This search fixes the biaxial strain in the (001) plane for which TiTaSi4 (F222) reaches a density of 6.84 g/cm³, give or take 0.02 g/cm³. Calculations: PBE, GPAW. We can run the calculations only at -4.5, -3, -1.5 and 0 %.

We start at 0 % and get 6.53 g/cm³. The current value is too low. Because stretching a crystal usually lowers its density, the search continues with -3 % and gets 6.85 g/cm³. The run at -3 % gives 6.85 g/cm³, which meets the target of 6.84 g/cm³. The search takes two runs. Between the runs, interpolation places exactly 6.84 g/cm³ at roughly -2.91 %.